For Ba2ScNbO6 (Pmm2), we look for the biaxial strain in the (010) plane that brings the minimum direct gap to 1.642 eV, within 0.020 eV. Each run uses PBE in Quantum ESPRESSO. The structures we start from come out of an earlier relaxation with PBEsol, not with the method used here. The settings we can actually compute are -1.2, 0, +1.2 and +2.4 %, and that is the full list.

Running first at 0 %, we get 1.395 eV.

That lands below the target. To see which way to go, we run a second time at +2.4 % and get 1.647 eV. Close enough: the result sits within the tolerance, so the search ends here.